Searching crystals of space group Fm-3m for a given band gap

We want to find, among 16 crystals of space group Fm-3m, one with a band gap of 7.97 eV (within 0.30 eV). Each candidate is calculated in turn using HSE06 in VASP. All structures used here come from an earlier relaxation with PBE.

Here is the mean atomic mass of every candidate, which is already available.

```
candidate,mean atomic mass (u)
Sr2HfGeO6,52
K2TaNbO6,45
Cs2NaGaF6,47
Rb3ScI6,106
Sr6SnPbO2,88
Sr2HfSnO6,57
BaSrHf2O6,68
Rb2KCrF6,38
ScTaPb2S6,83
Sr2HfPbO6,66
SrTi2SnO6,40
Rb2HfCl6,62
Ba2ZrPbO6,67
K2CuBiI6,111
Cs2ScAgCl6,63
Rb2KGaF6,39
```

Earlier results show that, for crystals of space group Fm-3m, those with a higher mean atomic mass mostly have a smaller band gap. The choice of candidates follows this. First up is Ba2ZrPbO6, and its band gap is 3.34 eV. The value is below the target. A crystal with a lower mean atomic mass is needed, so I took Rb2KGaF6 (mean atomic mass of 39 u), and it gives 8.08 eV. So this is the one, and the search ends after two runs.